### Finding the biaxial strain in the (010) plane that gives PtMo (Pmma) the wanted volume per atom

Using VASP 6.6.1 with AM05, I searched for the biaxial strain in the (010) plane at which the volume per atom of PtMo (Pmma) comes to 14.61 Å³, within 0.02 Å³. For this check, the available settings are -2.4, -1.6, -0.8 and 0 %, so the answer has to come from one of those.

Starting at 0 % gives 14.76 Å³. The value so far is too high. Since stretching a crystal usually gives it more volume, the next run goes to -1.6 %, which gives 14.46 Å³. Drawing a straight line through the last two results puts the target near -0.80 %. I ran the nearest setting, -0.8 %, and got 14.60 Å³. Good enough. The search ends here, after three runs in total.